MACE-MPA-0 calculations in MACE 0.3.16 are used to identify, among 12 crystals that contain lead, a crystal whose elastic constant C44 equals 12 GPa within 2 GPa. One candidate is calculated at a time. Below, the candidates are given with the mean nearest-neighbour distance known from earlier calculations.

| candidate | structure | mean nearest-neighbour distance (Å) |
|---|---|---|
| LiOsPb2O6 | Fm-3m | 2.11 |
| Pb6SeS5 | P-3m1 | 3.02 |
| Ba4Zr5PbO15 | P4/mmm | 2.30 |
| CdPb2Te3 | P-3m1 | 3.18 |
| InSiPb | P6_3/mmc | 3.09 |
| PbTe | rock salt | 3.28 |
| CaPbC2O6 | R-3 | 1.54 |
| MgSn2PbO6 | R3 | 2.13 |
| Ba3Ta2PbO9 | P-3m1 | 2.20 |
| HfTaPb2O6 | Fm-3m | 2.21 |
| Ta2AlRuPb4O12 | I4/mmm | 2.11 |
| ZnPb6Te7 | R-3m | 3.21 |

The choice of candidates is guided by earlier results for crystals that contain lead, in which those with a larger mean nearest-neighbour distance mostly show a lower elastic constant C44.

Calculation of the first candidate, CdPb2Te3, gives 19 GPa.

As the result is too high, PbTe is calculated next, its mean nearest-neighbour distance of 3.28 Å being larger. It yields 13 GPa.

This result is within the tolerance, so this crystal was identified as the one sought.